For a set of 13 crystals of four elements, the task is to find one with a band gap of 1.57 eV, within 0.10 eV. Candidates are calculated one by one with LDA in GPAW. All structures used here had first been relaxed with PBEsol. The candidates and their known mean atomic masses are listed in the table.

```
candidate    structure  mean atomic mass (u)
Ga4InBN6            Cm                 40.71
KLaHf2O6          Pmm2                 63.10
Mg2HfGeO6           Cm                 39.57
ZrHfSiO6            P2                 43.75
Mn2GaNi4Pb        R-3m                 77.70
FeCu2SnS4         Fmm2                 53.74
CaMgMn2Bi4        Pmm2                126.27
MgZn3Hg2Te6         Cm                115.60
Zr3HfTiN5         Imm2                 57.01
SrHf2SnO6       P4/mmm                 65.93
InCuAuSn          P3m1                123.51
Hf2TiGeO8         P2/m                 50.46
SiGe2SnO8           Pm                 35.00
```

Earlier results for crystals of four elements show that those with a higher mean atomic mass mostly have a smaller band gap. This was used to guide the choice of the next candidate. Starting with Mn2GaNi4Pb, the calculated band gap is 0.00 eV. The result is below the target, so we choose a crystal with a lower mean atomic mass, namely Ga4InBN6 (40.71 u). It gives 1.51 eV. This crystal is therefore the one the search was looking for.